We have 9 crystals of four elements. We want one with a transverse speed of sound of 2.27 km/s, give or take 0.06 km/s. Each candidate is calculated separately with PET-MAD-S 1.6 in UPET. Before we start, let us look at what is known. Earlier calculations provide the volume per atom of each candidate. The table lists them.

```
candidate           volume per atom (Å³)
Al2GaInSb4 (Cm)                   30.666
Ga2InAsN2 (P3m1)                  16.245
Al8GaInSb10 (Cm)                  29.977
MgCdTeSe (P3m1)                   31.072
ZrSi3Ge2N8 (Pm)                   12.133
Cu2AgAsSe4 (I-42m)                22.813
LaScInN3 (I4mm)                   14.471
AlIn2AsN2 (Imm2)                  17.258
Al3GaIn2N6 (Cm)                   12.139
```

For crystals of four elements, a larger volume per atom mostly goes with a lower transverse speed of sound. Earlier results show this. It helps us pick the next candidate.

We start with Al8GaInSb10. The calculation gives 2.40 km/s. The value lies above the target. The next candidate should have a larger volume per atom. MgCdTeSe has 31.072 Å³, and it gives 1.70 km/s. The result is below what we want. We turn to Al2GaInSb4, which has a smaller volume per atom of 30.666 Å³. Its calculation gives 2.29 km/s. That is a match. The crystal meets the target of 2.27 km/s, and the search ends after three runs.